At which share of S replaced by Se does the band gap of Na5InS4 (P2_1/m) come to 1.68 eV, within 0.03 eV? We answer this with PBEsol calculations in VASP. The available settings are 0, 37.5, 50, 87.5 and 100 %. No others can be used.

A run at 37.5 % comes first. It returns 1.76 eV. This is too high. One run does not show which way to go. A second run at 50 % gives 1.69 eV. That lies within the tolerance. The search took two runs.